Choosing the strain along [010] under uniaxial stress at which Al2In2P3N (Pmm2) attains a required maximum zone-centre phonon frequency without LO shift

We want the strain along [010] under uniaxial stress at which Al2In2P3N (Pmm2) has a maximum zone-centre phonon frequency without LO shift of 631.8 cm⁻¹, within 1.0 cm⁻¹. To find it, runs are made with r2SCAN in the unnamed plane-wave code. The choice of settings is limited to -3, -1.5, 0, +1.5 and +3 %, and no further values can be calculated.

Starting at 0 %, we obtain 646.4 cm⁻¹. Too high, then. Since one run alone does not indicate the direction, we make a second at +1.5 % and obtain 639.2 cm⁻¹. Drawing a straight line through the last two results, we expect the target at about +3.0 %. The nearest setting we can use is +3 %. It gives 632.1 cm⁻¹. Since this is close enough to 631.8 cm⁻¹, the search ends at this point.

All of the runs set out above are collected in the following table, in the order in which they were made.

| strain (%) | max. phonon at Γ, no LO shift (cm⁻¹) |
|---|---|
| 0 | 646.4 |
| 1.5 | 639.2 |
| 3 | 632.1 |